Using PBE in GPAW, I looked for the biaxial strain in the (001) plane at which the volume per atom of NbVZn6 (P4/mmm) equals 15.02 Å³ to within 0.03 Å³. Only the following settings could be computed: -1.5, 0, +1.5 and +3 %.

I began with 0 %, which gives 14.58 Å³.

So far the value was too low. It is well established that stretching a crystal usually gives it more volume, so the next setting to try was +1.5 %, and it gave 14.80 Å³.

The linear estimate from the last two runs is about +3.0 %. The nearest setting I can use is +3 %, which gives 15.01 Å³.

That result lies within the tolerance, so three runs were all it took.